**Reaching a wanted minimum direct gap in MgZnSe2 (P6_3mc): a scan of the biaxial strain in the (0001) plane**

The aim is to find the biaxial strain in the (0001) plane at which the minimum direct gap of MgZnSe2 (P6_3mc) reaches 2.46 eV, within 0.03 eV. Calculations with GLLB-SC in GPAW 26.7.0 are used to answer this. The crystal structures had been relaxed with LDA before these calculations. The choice is limited to 0, +1.2, +2.4 and +3.6 %, because runs were possible only at these settings.

The first run, at 0 %, gives 3.10 eV.
With the first run at the limit of the range and its value too high, only the settings on the far side were left to try. +2.4 % came next and gave 2.70 eV.
A linear estimate from the last two runs puts the target at about +3.8 %, so the next run is at +3.6 %, the nearest setting available. It gives 2.48 eV.
The result lies close enough to 2.46 eV to count as a match, and the search stopped here.